Using PBEsol in GPAW 26.7.0, we determine the biaxial strain in its plane at which Mo4TeSeS6 (single layer) attains a mean nearest-neighbour distance of 2.4169 Å, to within 0.0010 Å. We compute this quantity only at -1.5, 0, +1.5 and +3 %.

The first run, at +3 %, gives 2.4443 Å. So far the value is too high. The known trend that stretching a crystal usually moves its atoms apart points toward +1.5 %, and the run there produces 2.4343 Å. A linear estimate from the last two runs puts the target near −1.1 %, so we run at −1.5 %, the closest available setting, and obtain 2.4164 Å. This result lies within the tolerance, and the search ends.